The goal is an effective electron mass of 0.30 mₑ, within 0.01 mₑ. We test 11 crystals that contain phosphorus one by one, using r2SCAN in VASP 6.6.1.

The minimum direct gap of the candidates, from earlier calculations, is listed below.

```
candidate     structure  minimum direct gap (eV)
AlP         zinc blende                      3.9
In5As2P3             Cm                      0.6
Ga5P4N             Imm2                      0.7
ZnSnAsP      I2_12_12_1                      0.8
AlP            wurtzite                      2.9
Al2BAsP2           P3m1                      0.9
B3AsP2             P3m1                      2.9
AlIn3Sb2P2         Amm2                      0.4
Cs4CdAsP            R3m                      1.2
Al5GaP4N2            Cm                      0.7
YGaP2             P-4m2                      0.8
```

For crystals that contain phosphorus, minimum direct gap and effective electron mass mostly rise together in earlier results. A larger minimum direct gap therefore suggests a larger effective electron mass.

The first candidate is AlP (zinc blende). Its effective electron mass comes out at 0.32 mₑ. Too high, so a crystal with a smaller minimum direct gap is tried: B3AsP2, at 2.9 eV, which gives 0.30 mₑ. The result is close enough to 0.30 mₑ, so this is the crystal looked for.